Sb (R-3m): adjusting thickness of a film with (11-20) faces to reach a prescribed mean nearest-neighbour distance

The question addressed is which thickness of a film with (11-20) faces brings the mean nearest-neighbour distance of Sb (R-3m) to 2.8737 Å, within 0.0002 Å. Answers are obtained from PBEsol calculations carried out in VASP. Within this study, a crystal can be evaluated at 4.3, 8.7, 13 and 17.3 Å only.

The search begins at 17.3 Å, where the result is 2.8563 Å.

The initial calculation was made at an extreme setting and produced a value below the target. This leaves only settings on one side, and the search proceeds to 8.7 Å, for which the result is 2.8737 Å.

This is within the tolerance around the target, and no further runs are needed. The search required two runs in total.